# A search over crystals that contain yttrium for a chosen value of mean nearest-neighbour distance

Which of 16 crystals that contain yttrium has a mean nearest-neighbour distance of 2.615 Å, to within 0.040 Å? We calculate the mean nearest-neighbour distance with MACE-MPA-0 in MACE 0.3.16, one candidate at a time.

We start from the mean atomic mass of the candidates, known in advance and given in the following table.

```json
[
  {"candidate": "Y2SeO2 (I4/mmm)", "mean atomic mass (u)": 58},
  {"candidate": "YAl4Ga3N8 (Cm)", "mean atomic mass (u)": 32},
  {"candidate": "Y3SbP2 (Immm)", "mean atomic mass (u)": 75},
  {"candidate": "Y2TaSbO8 (Cm)", "mean atomic mass (u)": 51},
  {"candidate": "YScAs2 (P4/mmm)", "mean atomic mass (u)": 71},
  {"candidate": "YTaO4 (Pbcn)", "mean atomic mass (u)": 56},
  {"candidate": "KYHf2S6 (Amm2)", "mean atomic mass (u)": 68},
  {"candidate": "YAuO2 (R-3m)", "mean atomic mass (u)": 79},
  {"candidate": "Y2Ti2O7 (C2/m)", "mean atomic mass (u)": 35},
  {"candidate": "Y4BiSbS4 (P4/mmm)", "mean atomic mass (u)": 81},
  {"candidate": "Y2ZnO4 (R3m)", "mean atomic mass (u)": 44},
  {"candidate": "YAl2GaN4 (Pmmm)", "mean atomic mass (u)": 34},
  {"candidate": "SmYAu2Bi4 (P4mm)", "mean atomic mass (u)": 184},
  {"candidate": "La2YGaO6 (R-3)", "mean atomic mass (u)": 53},
  {"candidate": "YAlO3 (cubic perovskite)", "mean atomic mass (u)": 33},
  {"candidate": "YScAl2O6 (Fm-3m)", "mean atomic mass (u)": 28}
]
```

We let earlier results for crystals that contain yttrium guide the choice. In those, a higher mean atomic mass mostly came with a larger mean nearest-neighbour distance.

The first candidate is Y2SeO2, and its mean nearest-neighbour distance comes out as 2.448 Å.

The result is below the target. We therefore try Y3SbP2, with a higher mean atomic mass of 75 u, and obtain 2.843 Å.

Joining the last two results by a straight line, we expect the target at a mean atomic mass near 65 u. The closest remaining candidate is KYHf2S6 (68 u), which gives 2.605 Å.

This is the crystal we were looking for, and the search ends here after three runs.